The biaxial strain in the (0001) plane at which the density of Ti4NiPt3Ge4 (R3m) reaches 9.20 g/cm³, within 0.03 g/cm³, was determined from PET-OMat-S calculations performed with UPET. The search is limited to the values -1.5, 0, +1.5 and +3 %, at which calculations can be performed.

The search was started at +1.5 %, where 8.86 g/cm³ was found.

The value obtained so far was too low. Since stretching a crystal usually lowers its density, the search moved to 0 %, which gave 9.03 g/cm³.

A linear estimate based on the last two results places the target near −1.5 %. The closest available setting is −1.5 %, at which 9.20 g/cm³ was obtained.

This is within the tolerance, and the search was therefore ended.